The question was at which strain along [100] under uniaxial stress the mean nearest-neighbour distance of NbAs2 (C2/m) reaches 2.594 Å, within 0.001 Å. We answered it with PBEsol calculations in VASP 6.6.1. Runs were only possible at -0.5, 0, +0.5 and +1 %.

The first run, at -0.5 %, gave 2.592 Å. Because stretching a crystal usually moves its atoms apart and the last result was too low, the next setting followed directly: +0.5 %. Its run gave 2.602 Å. The target was bracketed by -0.5 % and +0.5 %. We ran 0 % next, between the two, and obtained 2.597 Å. The search ended without a match. The target of 2.594 Å lay between the results for -0.5 % and 0 %, which are adjacent settings, yet both missed the tolerance. -0.5 % came closest at 2.592 Å. Linear interpolation put the target at about -0.30 %.